Search over thickness of a film with (11-20) faces for CoCu2Ag (P3m1). Goal: surface energy = 1.55 J/m² within 0.01 J/m². Runs: EAM, LAMMPS. Runs are available only at 3.9, 5.2, 6.5 and 7.8 Å.

First run at 7.8 Å gives 1.42 J/m².

Result of the first run is below the target. That run already sat at the limit of the range, so the search can only move one way. 6.5 Å gives 1.45 J/m².

Right direction, not far enough. Next at 3.9 Å: 1.55 J/m².

That meets the tolerance. No further runs needed.